I looked for the biaxial strain in the (111) plane that brings the mean nearest-neighbour distance of CrAlCo2 (Heusler) to 2.465 Å, within 0.001 Å, using MACE-MPA-0 in MACE and trying one setting after another. I should add that I can only run the calculations at 0, +0.5, +1 and +1.5 % and at nothing in between.

The first run, at +1.5 %, gave 2.452 Å. Because the run at the end of the range already gave too low a value, the remaining candidates all lay on one side of it. Of those, +0.5 % was next, and it gave 2.465 Å. Since this lies within the tolerance, the search was complete after two runs.